**Matching a wanted band gap within crystals of space group Cm**

This section looks for a band gap of 4.1 eV, within 0.2 eV, among 13 crystals of space group Cm. We compute the band gap of each candidate separately, with HSEsol in VASP. The crystal structures had been relaxed with PBEsol before these calculations. We already know the mean atomic mass of every candidate. The values are listed here.

```
candidate  mean atomic mass (u)
Sc2AlGaN4                  30.3
ZrWMoO8                    45.4
Sc2GaBiO6                  46.5
Ge2Sb2Te5                 114.1
Ge2SnSe3                   83.5
Sc2TiSiO7                  25.3
Hg5Te4Se                  159.2
La2SiGeO7                  44.6
RbKSe3                     72.3
Cd6Te5Se                  116.0
Zr3GeO8                    39.5
SiSn                       73.4
Li4VInO6                   24.1
```

The choice follows a trend seen in earlier results for crystals of space group Cm. Those with a higher mean atomic mass mostly have a smaller band gap. RbKSe3 is calculated first. It gives 1.4 eV. This lies below the target. We therefore try Li4VInO6, whose mean atomic mass is lower, at 24.1 u. Its result is 4.0 eV. This crystal meets the target of 4.1 eV. No more candidates need testing.